The task is to find the strain along [0001] under uniaxial stress at which the mean nearest-neighbour distance of BaTiO3 (R3m) reaches 2.0517 Å, to within 0.0009 Å. Calculations with PBEsol in Quantum ESPRESSO are used to answer it. For this study, calculations are possible at -3, -1.5, 0, +1.5 and +3 % and at no other setting.

The initial run was made at 0 % and gave 2.0561 Å. This is too high, and a single run does not show which way to go, so a second run was made at +1.5 %. It gives 2.0515 Å. The result is within tolerance of the target of 2.0517 Å, and the search closes here. Interpolated between runs, the setting for exactly 2.0517 Å is approximately +1.43 %.